We seek a crystal with a mean nearest-neighbour distance of 2.44 Å, within 0.02 Å, among 8 crystals that contain aluminium. Each candidate is calculated in turn with GFN1-xTB, using tblite.

The mean atomic mass of each candidate needs no new calculation. It is given in the table below.

| candidate | mean atomic mass (u) |
|---|---|
| AlGa2In2AsP4 (Cm) | 59.5 |
| Al4InAs2P3 (R3m) | 46.6 |
| Al4Ga4As5PN2 (Cm) | 51.3 |
| AlGaIn2P4 (Fmm2) | 56.3 |
| Al3InSbAsP2 (Pmm2) | 56.8 |
| Al5GaP6 (Pm) | 32.5 |
| AlB3P4 (Pmm2) | 22.9 |
| AlB3As2P2 (Pmm2) | 33.9 |

In crystals that contain aluminium, the mean nearest-neighbour distance has mostly increased with the mean atomic mass in earlier results. The search relies on this tendency when choosing candidates.

For the first candidate, Al5GaP6, the mean nearest-neighbour distance is 2.40 Å.

Since the result is too low, a candidate with a higher mean atomic mass is chosen. Al4InAs2P3 has a mean atomic mass of 46.6 u and gives 2.40 Å.

The value falls short of the target, so the search moves to a higher mean atomic mass. The next candidate, AlGaIn2P4, has 56.3 u. It yields 2.43 Å.

With this result the sought crystal is found. The search is complete.